This search looks for the biaxial strain in the (001) plane at which the band gap of Al2Ga2SiO8 (Cm) comes to 3.42 eV, within 0.02 eV, using LDA in SIESTA 5.4.2. The crystal structures come from a prior relaxation with r2SCAN. For this question, the workflow performs runs at -0.75, 0, +0.75 and +1.5 % and at no intermediate setting.

At 0 %, the first calculation yields 3.34 eV.

This is too low, and one run does not show which way to move, so the second run goes to −0.75 %. It gives 3.43 eV. The target of 3.42 eV is met within the tolerance, so no further run is needed.